The density of GaAs (zinc blende) is to reach 5.18 g/cm³, within 0.06 g/cm³, by a suitable choice of share of As replaced by P. Calculations with PBE+D3(BJ) in GPAW find it. The available settings are limited to 0, 25, 50, 75 and 100 %.

The first run, at 25 %, gives 4.93 g/cm³. The value is below the target, but one point gives no direction. A second run at 0 % gives 5.18 g/cm³. This matches 5.18 g/cm³ within the tolerance, which ends the search.